Among 11 crystals of space group Pmmm, the aim is to find a crystal with a mean nearest-neighbour distance of 2.00 Å, within 0.03 Å. The calculations use r2SCAN in VASP and treat one candidate at a time. The candidates are listed below together with their known mean atomic masses.

| candidate | mean atomic mass (u) |
|---|---|
| CoPdPtW | 136 |
| Mg3CdTe2Se2 | 75 |
| Al4CoNi3 | 43 |
| TaRuO4 | 58 |
| ZrHfSiGe | 93 |
| Al6Cu5Rh | 49 |
| TiSiO4 | 23 |
| BaSrHfTiO6 | 55 |
| MgCd3O4 | 53 |
| TiNb3O8 | 38 |
| AlAgPtRh | 108 |

Earlier results for crystals of space group Pmmm show that those with a higher mean atomic mass mostly have a larger mean nearest-neighbour distance. This guides the choice of the next candidate.

The search starts with Al4CoNi3, which gives a mean nearest-neighbour distance of 2.46 Å. With the value too high, a candidate with a lower mean atomic mass follows. TiSiO4, whose mean atomic mass is 23 u, gives 1.83 Å. The last two results, joined by a straight line, point to a mean atomic mass of about 28 u. Running TiNb3O8 (38 u), the nearest remaining, gives 2.00 Å. This crystal is the one that was looked for, and the search ends after three runs.